Searching crystals of space group I-4 for the desired Debye temperature

This section follows a search through 10 crystals of space group I-4 for a Debye temperature of 725.7 K, with a tolerance of 10.0 K, where each candidate was calculated in turn with r2SCAN in the unnamed code. Previous calculations supply the mean nearest-neighbour distance for all candidates, listed in the table that follows.

\begin{tabular}{lr}
\hline
candidate & mean nearest-neighbour distance (Å) \\
\hline
Al5AsP4 & 2.3801 \\
ZnAg2SiSe4 & 2.4038 \\
Ga5AsP4 & 2.3687 \\
BeTeO4 & 1.6553 \\
Zn2SiGeAs4 & 2.3982 \\
BPO4 & 1.4742 \\
GaAg2BTe4 & 2.4641 \\
Zn2SiSnP4 & 2.3230 \\
WMoPb2O8 & 1.9203 \\
ZnAg2SnS4 & 2.4024 \\
\hline
\end{tabular}

Among crystals of space group I-4, a larger mean nearest-neighbour distance has mostly gone along with a lower Debye temperature in earlier results, which served as a guide in this search. The first calculation, for Zn2SiSnP4, gives a Debye temperature of 424.6 K. As the result falls short of the target, BeTeO4, with a smaller mean nearest-neighbour distance of 1.6553 Å, is calculated next and gives 300.8 K. The result for BeTeO4 moved away from the target, against the rule of thumb, so the mean nearest-neighbour distance is evidently not all that counts. The search goes on. To raise the value, the search moves to a smaller mean nearest-neighbour distance and takes BPO4 (1.4742 Å), which gives 723.5 K. That matches 725.7 K within the tolerance, so this crystal is the one being looked for.